Using MACE-MPA-0 in MACE, we look for the biaxial strain in the (010) plane at which Fe2CoNiB4 (Pm) reaches a volume per atom of 8.03 Å³, allowing 0.01 Å³ either way. The available settings are 0, +1, +2 and +3 %, and no others can be run.

Our first run is at 0 %, with a result of 7.83 Å³. So far the result is too low. The physics helps here: stretching a crystal usually gives it more volume. Following that, we go to +1 %, which gives 7.89 Å³. A linear estimate from the last two runs gives about +3.3 %. The nearest setting we can use is +3 %, and it gives 8.03 Å³. That lands within the tolerance, so we are done after three runs.